We want to find the pressure at which NaF (rock salt) has a band gap of 7.56 eV, with a tolerance of 0.03 eV. To do this, we run rSCAN calculations in GPAW 26.7.0 at several settings. Runs were not possible at arbitrary settings. We could use 0, 2, 4 and 8 GPa and no others.

To start, we try 2 GPa, which gives 7.41 eV.

We are below the target. To learn which way to go, we need a second run, and at 0 GPa it gives 7.21 eV.

A linear estimate from the last two runs puts the target at roughly 3.5 GPa. The nearest setting available is 4 GPa, and the run there yields 7.57 eV.

This meets the target: at 4 GPa, the value is 7.57 eV. The search took three runs.